Question: which strain along [111] under uniaxial stress gives CsPbBr3 (cubic perovskite) a uniaxial stress of 0.178 GPa, to within 0.020 GPa? Runs with Quantum ESPRESSO at the PBE level settle it. No setting other than -1.6, -0.8, +0.8 and +1.6 % can be run.

Starting at −1.6 %, we obtain −0.196 GPa. +0.8 % is run next, because the value is too low and more stretching needs more tensile stress. It gives 0.092 GPa. A straight line through the last two runs reaches the target near +1.52 %. The nearest available setting, +1.6 %, gives 0.186 GPa. The result is within tolerance, which ends the search after three runs.